This search uses PBE+D3(BJ) in VASP to find out at which biaxial strain in the (0001) plane the density of GaIn3Se3S (P3m1) comes to 5.10 g/cm³, within 0.02 g/cm³. Runs can be done only at -2.4, -1.2, 0, +1.2 and +2.4 %, and at no other settings.

We start at 0 %, which gives 5.18 g/cm³. The current value is too high. It is known that stretching a crystal usually lowers its density, so +2.4 % is the sensible next setting. It gives 5.01 g/cm³. By a linear estimate from the last two points, the target sits at about +1.1 %. The run at +1.2 %, the closest available, gives 5.09 g/cm³. Close enough to 5.10 g/cm³, so no further runs are needed.